Using Quantum ESPRESSO with PBE, we search for the biaxial strain in the (001) plane that brings the minimum direct gap of NaCaAsO4 (Pnma) to 3.631 eV within 0.006 eV. Only the settings 0, +1.5, +3 and +4.5 % are admissible for the calculations.

We start at 0 % and obtain 3.753 eV. The first run used a setting at one end of the available range and gave a value above the target, so only settings on one side remain. The next run, at +1.5 %, gives 3.721 eV. A straight line through the last two runs reaches the target at about +5.7 %. The nearest available setting, +4.5 %, gives 3.633 eV. No further adjustment is required, as this result meets the tolerance.